Screening crystals that contain niobium by minimum direct gap

Which of 10 crystals that contain niobium has a minimum direct gap of 0.8 eV, within 0.1 eV? We calculated the minimum direct gap one candidate at a time with PBEsol in SIESTA 5.4.2.

For each candidate the mean nearest-neighbour distance is already known from earlier calculations:

| candidate | structure | mean nearest-neighbour distance (Å) |
|---|---|---|
| Li16Nb2N8O | R-3 | 2.01 |
| NbInC2 | P6_3mc | 2.06 |
| TaNbO5 | C2/m | 1.93 |
| LaNbS4 | I4_1/a | 2.40 |
| TaNbN2 | Imm2 | 2.21 |
| NaLiNb2S6 | R3 | 2.38 |
| AgNbO3 | C2/m | 1.96 |
| RbCaHfNbO6 | F-43m | 2.17 |
| NaNbSe3 | R3c | 2.52 |
| Ba2ScNbO6 | Pmm2 | 2.15 |

Among crystals that contain niobium, a larger mean nearest-neighbour distance has mostly gone with a smaller minimum direct gap in earlier results, and this guides which candidate to try.

The search began with Ba2ScNbO6, with a result of 1.0 eV. Since the result is too high, we chose RbCaHfNbO6, whose mean nearest-neighbour distance is larger at 2.17 Å, and obtained 2.3 eV. The outcome for RbCaHfNbO6 runs against the rule of thumb, showing that the mean nearest-neighbour distance does not account for everything. The search continued. Since the result is too high, we chose LaNbS4, whose mean nearest-neighbour distance is larger at 2.40 Å, and obtained 1.1 eV. A linear estimate from the last two results points to a mean nearest-neighbour distance of about 2.46 Å. Among those left, NaNbSe3 (2.52 Å) is closest, with a result of 0.7 eV. NaNbSe3 gives 0.7 eV, which meets the target of 0.8 eV after four runs.